We seek, among 9 crystals of space group P3m1, a crystal whose minimum optical phonon frequency is 85.17 cm⁻¹, to within 2.00 cm⁻¹. Candidates are calculated one after another with PBEsol in VASP.

The table below lists the volume per atom of each candidate, as known from earlier calculations.

<table>
<tr><th>candidate</th><th>volume per atom (Å³)</th></tr>
<tr><td>Zr2Hf2CN3</td><td>11.8</td></tr>
<tr><td>Zn6TeSe3S2</td><td>22.2</td></tr>
<tr><td>Al3Ga3AsP5</td><td>20.7</td></tr>
<tr><td>Zn2Cd2TeSe3</td><td>26.7</td></tr>
<tr><td>ScAlP2</td><td>22.9</td></tr>
<tr><td>Mg3TeSeS</td><td>27.1</td></tr>
<tr><td>AlB3AsP3</td><td>14.0</td></tr>
<tr><td>YAl3N4</td><td>12.1</td></tr>
<tr><td>CdHg2Te2S</td><td>31.3</td></tr>
</table>

Among crystals of space group P3m1, a larger volume per atom has in earlier results mostly gone together with a lower minimum optical phonon frequency. The search draws on this tendency.

Starting with CdHg2Te2S, we obtain 17.97 cm⁻¹.

Since the value is too low, the next candidate should have a smaller volume per atom. For AlB3AsP3 (14.0 Å³), the result is 89.97 cm⁻¹.

The result exceeds the target. We therefore turn to Al3Ga3AsP5, whose volume per atom of 20.7 Å³ is larger. Its value is 44.04 cm⁻¹.

The rule that guided the search, together with the results obtained, points to a volume per atom between 14.0 Å³ and 20.7 Å³. No candidate that remains untried has a volume per atom in this range. The search therefore ends here without a result. Of the crystals computed, AlB3AsP3 came closest, with 89.97 cm⁻¹.